Which of 16 crystals that contain phosphorus has a density of 2.2 g/cm³, within 0.2 g/cm³? The density was calculated with BEEF-vdW in VASP, one candidate at a time. The table below gives the mean atomic mass of each candidate, which is known beforehand.

| candidate | structure | mean atomic mass (u) |
|---|---|---|
| AlGaIn2P4 | P-4m2 | 56.3 |
| Si3P4 | P6_3/m | 29.7 |
| Al3InP4 | Amm2 | 40.0 |
| NaBeP | P6_3/mmc | 21.0 |
| MoP | NiAs type | 63.5 |
| MgCdSi2P4 | I-4 | 39.6 |
| Hg2GeSnAsP3 | P1 | 95.0 |
| Al2CuPSe2 | I-4m2 | 51.1 |
| InBAsP | R3m | 57.9 |
| GaP | wurtzite | 50.3 |
| CdSiP2 | I-42d | 50.6 |
| GaIn3P4 | Pm-3m | 67.3 |
| GaBAsP | R3m | 46.6 |
| Hg2GeSnP4 | I-4 | 89.6 |
| InP | rock salt | 72.9 |
| CdGeP2 | I-42d | 61.7 |

Earlier data on crystals that contain phosphorus point the way here. Those with a higher mean atomic mass mostly show a higher density. A first calculation for Hg2GeSnAsP3 yields a density of 6.1 g/cm³. Since the value is too high, the next candidate should have a lower mean atomic mass. That is Al3InP4, at 40.0 u, and it yields 3.0 g/cm³. A linear estimate from the last two results points to a mean atomic mass near 25.8 u. The closest remaining candidate is Si3P4, at 29.7 u, which yields 2.3 g/cm³. This crystal is the one we were looking for, so the search stops here.